I searched 9 crystals of space group Fm-3m that contain iodine for a volume per atom of 43.74 Å³, with a tolerance of 0.80 Å³, calculating one candidate at a time with r2SCAN in GPAW.

These are the candidates and their mean atomic mass, which I already had.

| candidate | mean atomic mass (u) |
|---|---|
| Cs2HfI6 | 133.97 |
| Cs2SnI6 | 127.33 |
| Rb2TeI6 | 117.77 |
| Na2PtI6 | 111.38 |
| Li8I7Cl | 61.20 |
| Li8ICl7 | 26.91 |
| Cs2PdI6 | 125.96 |
| K2TaI6 | 113.39 |
| Rb2PtI6 | 125.27 |

In earlier results for crystals of space group Fm-3m that contain iodine, the ones with a higher mean atomic mass mostly had a larger volume per atom, which is what I used here.

The first run, on Cs2SnI6, gives 46.16 Å³. Since the value is too high, the next choice is Rb2TeI6, whose mean atomic mass is lower at 117.77 u. The result is 45.30 Å³. A straight line through the last two results puts the target at a mean atomic mass of about 100.43 u. Of the candidates left, Na2PtI6 comes nearest with 111.38 u, and it gives 38.60 Å³. That is too low. The next candidate has a higher mean atomic mass. It is K2TaI6, at 113.39 u, and it gives 41.27 Å³. So the search ends without a result this time. Given what I've computed and the rule I followed, a mean atomic mass between 113.39 u and 117.77 u is what I'd need, but there's no untried candidate left in that range. The value that came closest was that of Rb2TeI6, 45.30 Å³, and that was after four runs.